Which of 10 crystals that contain phosphorus has a band gap of 1.9 eV, within 0.1 eV? The band gap is calculated with r2SCAN+D3(BJ) in GPAW 26.7.0, one candidate at a time. The crystal structures were relaxed beforehand with PBEsol. The mean atomic mass of each candidate is already known:

```json
[
  {"candidate": "RbCaInP2", "structure": "P-4m2", "mean atomic mass (u)": 60},
  {"candidate": "Al3AsP2", "structure": "Imm2", "mean atomic mass (u)": 36},
  {"candidate": "SrLiGaP2", "structure": "I-4m2", "mean atomic mass (u)": 45},
  {"candidate": "SnP", "structure": "P-3m1", "mean atomic mass (u)": 75},
  {"candidate": "ZnGeP2", "structure": "I-42d", "mean atomic mass (u)": 50},
  {"candidate": "Al2In2AsP3", "structure": "Pm", "mean atomic mass (u)": 56},
  {"candidate": "AlPO4", "structure": "I-4", "mean atomic mass (u)": 20},
  {"candidate": "AlGa3P4", "structure": "I-42m", "mean atomic mass (u)": 45},
  {"candidate": "AlBP2", "structure": "P-4m2", "mean atomic mass (u)": 25},
  {"candidate": "CdGeP2", "structure": "R3m", "mean atomic mass (u)": 62}
]
```

Earlier results for crystals that contain phosphorus show that those with a higher mean atomic mass mostly have a smaller band gap, and this guides the choice.

First up is ZnGeP2, with a result of 1.4 eV.

The value falls short, so the next candidate has a lower mean atomic mass: SrLiGaP2 (45 u), giving 1.0 eV.

Against expectation, the value for SrLiGaP2 moves off target. Other factors besides mean atomic mass play a part, and the search goes on. Since the value is too low, Al3AsP2 follows, with its lower mean atomic mass of 36 u. The result is 1.8 eV.

It is therefore the crystal that was sought, and no further candidates need checking.